**Which of the crystals that contain cobalt has the wanted density**

The target is a density of 7.41 g/cm³, within 0.40 g/cm³, among 9 crystals that contain cobalt. Each candidate's density is calculated in turn with PET-OMat-S in UPET 0.3.1.

For every candidate, the mean atomic mass is known in advance:

```
candidate	mean atomic mass (u)
Co8NiMo (P3m1)	62.61
CoIr2Ru2 (R3m)	129.10
VCo4Ru5 (P4/mmm)	79.20
CoNiRhRu (Pc)	80.40
MnCo7 (P4/mmm)	58.43
Fe4Co (I4/m)	56.46
CoRe3 (P6_3/mmc)	154.39
Nb3Co2NiSi3 (P3m1)	59.95
Li3InCo2O6 (C2/m)	29.12
```

Earlier results for crystals that contain cobalt point to a rule that holds for most of them: a higher mean atomic mass goes with a higher density. The candidates were picked on that basis. For CoNiRhRu, the first candidate, the result is 10.60 g/cm³. The value is too high, so a lower mean atomic mass is needed. MnCo7, at 58.43 u, gives 8.78 g/cm³. A linear estimate through the last two results puts the mean atomic mass at about 41.89 u. The nearest remaining crystal, Li3InCo2O6 at 29.12 u, gives 5.24 g/cm³. The linear estimate from the last two results is a mean atomic mass of about 47.09 u. The closest remaining candidate is Fe4Co, at 56.46 u, giving 8.13 g/cm³. The search is done and did not find the crystal. Judging from the rule and the four runs made, it should have a mean atomic mass between 29.12 u and 56.46 u, and none of the candidates not yet tried lies between those values. Of what was computed, Fe4Co came closest at 8.13 g/cm³.